Finding the share of Ge replaced by Sn that gives Ge (diamond) the wanted lattice parameter a

The question is at which share of Ge replaced by Sn the lattice parameter a of Ge (diamond) reaches 6.456 Å, within 0.040 Å. I answered it with PBE calculations in VASP. We can only run at 0, 37.5, 50, 75 and 100 %, which means the closest match among those is the best we can report.

I started at 50 % and got 6.214 Å. The value is below the target, but a single run doesn't show the direction. A second run at 100 % gives 6.652 Å. Going by a straight line through the previous two points, the target should be near 78 %. At 75 %, the nearest setting on offer, the result is 6.436 Å. So the answer is 75 %, where the value comes out at 6.436 Å (6.456 Å wanted), after three runs.